The aim of this search is to identify, among 10 crystals that contain boron, one whose band gap equals 1.053 eV to within 0.200 eV. Each candidate was calculated individually with GPAW at the HSE06@PBE level. The crystal structures had previously been relaxed with PBE.

The mean atomic mass of each candidate is already known and is listed below.

```
candidate	mean atomic mass (u)
ZrHgB2O6 (R-3)	40.9
InBO3 (R-3c)	34.7
Al2B3Sb5 (C2)	69.5
SrLi8CdB4O12 (P2/m)	18.9
MgZnB4C4 (P2/m)	18.1
B2SbAs (P3m1)	54.6
AlIn2BN4 (Cm)	40.4
Ag3BO3 (R-3c)	54.6
Ga2InBN4 (Pm)	40.1
KInBP2HO9 (P-1)	24.8
```

Previous results for crystals that contain boron show a general tendency for the band gap to be smaller when the mean atomic mass is higher, and candidates were chosen with this in mind.

1. Starting with ZrHgB2O6, the calculated band gap is 3.877 eV.
2. Being above the target, this result points to a higher mean atomic mass. B2SbAs, with 54.6 u, was therefore calculated next and gives 1.186 eV.

Its value matches the target of 1.053 eV within the tolerance, so this is the crystal being looked for.